Calculations with rev-vdW-DF2 in VASP 6.6.1 were used to find, among 13 crystals that contain molybdenum, one whose formation energy is -0.5066 eV/atom, within 0.0400 eV/atom. One candidate was calculated at a time. The table below gives the volume per atom for each candidate, as obtained in earlier calculations.

| candidate | structure | volume per atom (Å³) |
|---|---|---|
| ReMo3Te4Se4 | Pm | 22.745 |
| PtMoTe4 | C2/m | 25.725 |
| TiMo3Se8 | Imm2 | 20.733 |
| W3MoTe2Se6 | Pmm2 | 21.856 |
| WMoTe4 | C2/m | 25.411 |
| W2MoSnTe4Se4 | Cm | 24.705 |
| TiMoTeSe3 | P2_1/m | 22.082 |
| MoAsI | P-6m2 | 21.617 |
| W3MoTe2Se6 | P-6m2 | 21.710 |
| Mo2Te2SeS | P3m1 | 21.939 |
| ZrMoS4 | P3m1 | 20.110 |
| MoTe2 | Pa-3 | 25.343 |
| WMoTe4 | Pmma | 25.417 |

Earlier results for crystals that contain molybdenum show that those with a larger volume per atom mostly have a higher formation energy, and this was used to guide the choice of candidates.

The search was started with MoTe2, which gave 0.1169 eV/atom. Too high a result was obtained, and the next candidate, Mo2Te2SeS, was picked for its smaller volume per atom of 21.939 Å³. Its result is -0.5185 eV/atom. With this value the target of -0.5066 eV/atom is reached within the tolerance, and this crystal was taken as the answer after two runs.